**Using biaxial strain in the (0001) plane to adjust the volume per atom of Si3Sn5 (P3m1)**

Calculations with GFN1-xTB in tblite are used to answer one question: at which biaxial strain in the (0001) plane does Si3Sn5 (P3m1) reach a volume per atom of 28.75 Å³, within 0.06 Å³? Not every setting can be computed. The runs are limited to -1.5, -0.75, 0, +0.75 and +1.5 %.

We start at 0 %. The result is 29.16 Å³. Here the result is too high. Since stretching a crystal usually gives it more volume, we can tell where to look rather than guess. The next run uses -0.75 %, and it yields 28.88 Å³. Still short of the target, we push on in the same direction. At -1.5 % the value is 28.60 Å³. No setting gives a result within the tolerance. The target, 28.75 Å³, lies between the results for the neighbours -1.5 % and -0.75 %. The closer of these is -0.75 %, at 28.88 Å³. If we interpolate linearly, the target would be reached at about -1.10 %.